# Finding a crystal with a chosen minimum direct gap among crystals of three elements

The task is to pick from 10 crystals of three elements the one whose minimum direct gap comes within 0.10 eV of 1.13 eV. Calculations with revPBE in Quantum ESPRESSO 7.5 are run for one candidate at a time. Before these calculations, the structures were relaxed with PBEsol, a different method.

We begin with the mean atomic mass, already known for each candidate and collected in the table.

\begin{tabular}{lrr}
\hline
candidate & structure & mean atomic mass (u) \\
\hline
Sc2AlN3 & Immm & 26.49 \\
AlHO2 & Pnma & 15.00 \\
Si2GeN4 & Cc & 26.40 \\
Mg3ZnO4 & Cmmm & 25.29 \\
Al4AsP3 & R3m & 34.47 \\
Ga2AsP & R3m & 61.34 \\
Si7Ge2Sn & R3m & 46.06 \\
ZrSi3O8 & P3m1 & 25.29 \\
ZrTi3O8 & C222 & 30.23 \\
ScGaO3 & R32 & 32.54 \\
\hline
\end{tabular}

For crystals of three elements, earlier results indicate that mean atomic mass and minimum direct gap mostly run against each other. A higher mean atomic mass tends to mean a smaller value of minimum direct gap, and we let this steer the search.

For ScGaO3, our first candidate, the result is 4.11 eV.

We are above the target and therefore move to a higher mean atomic mass. For Ga2AsP, at 61.34 u, we find 1.11 eV.

This is the crystal we were looking for, and it took two runs to find it.